This workflow searches for the pressure that brings the band gap of YInN2 (R-3m) to 2.91 eV (tolerance 0.01 eV). Each run is a TASK calculation in GPAW. The geometries used here were obtained from an earlier relaxation with PBEsol. The workflow supports runs at the following settings only: 0, 1.5, 3 and 4.5 GPa.

The first run, at 0 GPa, gives 2.76 eV. With the first run at the limit of the range giving too low a value, the remaining settings all lie on one side of it. Of these, 1.5 GPa is taken next. The result is 2.83 eV.

A linear estimate from the last two results puts the target at roughly 3.2 GPa, so the next run is at 3 GPa. It gives 2.90 eV. That is within the tolerance of the target value, and no further runs are needed.